Out of 12 crystals of space group Imm2, which one has a minimum direct gap of 1.9 eV (within 0.1 eV)? To find out, we calculated the minimum direct gap for the candidates one after the other, using SCAN in VASP 6.6.1. All crystal structures come from an earlier relaxation with r2SCAN.

We already have the mean atomic mass for all candidates. It is given in the following table.

```
candidate,mean atomic mass (u)
Cd4HgTe5,128.8
B3SbAs2,50.7
Si3Ge2,45.9
B3Sb2As,58.5
In3As2P,87.5
ZnCdHgTe3,126.9
Al4GaSb5,78.6
As3N5,36.9
LaSc3Se6,74.8
MgZnHgTe3,112.2
Mg2Zn2CdTe5,93.0
P3N5,20.4
```

Our choice was guided by earlier results for crystals of space group Imm2, where those with a higher mean atomic mass mostly have a smaller minimum direct gap.

First we calculated In3As2P: 0.2 eV. The value is below the target, so we picked P3N5, which has a lower mean atomic mass (20.4 u). Its result is 3.9 eV. Drawing a straight line through the two latest results, we expect the target near a mean atomic mass of 56.7 u. The closest remaining candidate is B3Sb2As at 58.5 u, which gives 1.5 eV. Following a straight line through the last two points, the target should be at a mean atomic mass of roughly 52.1 u. B3SbAs2 (50.7 u) is the closest remaining candidate, and it gives 1.6 eV. The linear estimate from the last two results is a mean atomic mass of about 27.3 u. We chose As3N5, the nearest of those left at 36.9 u, and got 1.9 eV. This crystal fits the target of 1.9 eV, and the search ends after five runs.